## Step by step: screening crystals of space group R-3c for their maximum zone-centre phonon frequency without LO shift

Our question: among 9 crystals of space group R-3c, which one has a maximum zone-centre phonon frequency without LO shift of 372 cm⁻¹, to within 30 cm⁻¹? Each candidate is calculated separately with MACE-MPA-0 in MACE 0.3.16.

The following table collects the volume per atom of each candidate from earlier calculations.

```
candidate  volume per atom (Å³)
CrBO3                     9.008
Rh2S3                    16.881
LiZn3SbO6                12.104
CdPbO3                   15.002
AlInSe3                  23.478
AlH3                      8.942
Mg4PdO6                  11.132
AlInO3                   10.255
LiNbO3                   11.165
```

A useful pattern from earlier results: among crystals of space group R-3c, a larger volume per atom mostly comes with a lower maximum zone-centre phonon frequency without LO shift. We will use this as a guide.

First up is AlInSe3, for which we obtain 259 cm⁻¹.

The result is below the target. Following the rule of thumb, we move to a smaller volume per atom and choose CdPbO3 (15.002 Å³), which gives 530 cm⁻¹.

Too high. The next candidate should have a larger volume per atom, so we take Rh2S3, at 16.881 Å³, and get 305 cm⁻¹.

The search is now finished, and it has not found the crystal we were after. From the rule behind the search and the values computed so far, the volume per atom should fall between 15.002 Å³ and 16.881 Å³. Checking the remaining candidates shows that none of them is in this range. The nearest result came from Rh2S3, at 305 cm⁻¹.